# Choice of pressure for a target lattice parameter a of PdPb2 (I4/mcm)

We search for the pressure that brings the lattice parameter a of PdPb2 (I4/mcm) to 6.8645 Å, within 0.0030 Å, using PBEsol calculations in VASP. Calculations are available only at 0, 0.5, 1 and 2 GPa.

At 0 GPa, the first run yields 6.8771 Å.
Because pressure usually shortens the lattice parameters, a value that is too high points to the next setting, 0.5 GPa. It gives 6.8633 Å.
The result is within tolerance, which ends the search after two runs.
Exactly 6.8645 Å corresponds, by interpolation, to about 0.457 GPa.